Using Quantum ESPRESSO 7.5 with PBE, we search for the share of Al replaced by Ga that brings the lattice parameter a of ScAl2InO6 (R3) to 5.24 Å within 0.01 Å. The accessible settings are restricted to 0, 25, 50, 75 and 100 %.

At 25 %, the result is 5.18 Å. This is too low, and one run does not show the direction, so a second run follows at 75 %. It gives 5.24 Å. This is within tolerance of the target, and no further runs are needed.